Calculations with PBE in VASP 6.6.1 are used to find which of 13 crystals of space group Cm has a band gap of 0.854 eV. Candidates are taken one by one, and a deviation of up to 0.060 eV is accepted.

The table below gives the mean atomic mass of each candidate, known in advance.

| candidate | mean atomic mass (u) |
|---|---|
| Al3Ga2InP6 | 43.42 |
| Bi3SbAsClO4 | 92.31 |
| NaLi2C3N3O3 | 13.58 |
| In5Sb2As3 | 104.24 |
| GeBi3 | 174.89 |
| AlGaIn4N6 | 53.34 |
| Si4GeC5 | 24.50 |
| ZrSiGe2 | 66.14 |
| YSc3Al2N6 | 30.15 |
| GaIn5Sb4AsP | 103.06 |
| Cs4TeSe5 | 105.41 |
| Al2Ga2AsN3 | 38.79 |
| Na2Pt4Se3S3 | 96.62 |

Previous results for crystals of space group Cm suggest a link: a higher mean atomic mass mostly comes with a smaller band gap. The choice of candidates follows this. The first candidate is NaLi2C3N3O3. Its band gap comes out as 4.659 eV. Too high. The search moves to a higher mean atomic mass and takes GeBi3 (174.89 u). Its result is 0.000 eV. The result is below the target. A crystal with a lower mean atomic mass is next, Cs4TeSe5 at 105.41 u, and it gives 0.774 eV. Joining the last two results by a straight line suggests a mean atomic mass of about 98.23 u. Na2Pt4Se3S3, at 96.62 u, is the nearest remaining candidate and gives 0.861 eV. This crystal meets the target, which ends the search after four runs.